### What biaxial strain in the (001) plane gives Zr2HfCo6Si6 (C2/m) the mean nearest-neighbour distance we want?

The aim is to find the biaxial strain in the (001) plane that gives Zr2HfCo6Si6 (C2/m) a mean nearest-neighbour distance of 2.324 Å, within 0.001 Å. This is worked out with a series of calculations using r2SCAN in VASP 6.6.1. Results can be obtained for -1.6, -0.8, 0, +0.8 and +1.6 % and nothing in between.

We start at -0.8 % and get 2.338 Å.
The value so far is too high. Since stretching a crystal usually moves its atoms apart, the next setting to try is -1.6 %, which gives 2.324 Å.
This meets the target of 2.324 Å within the tolerance, so no further runs are needed. In all, the search took two runs.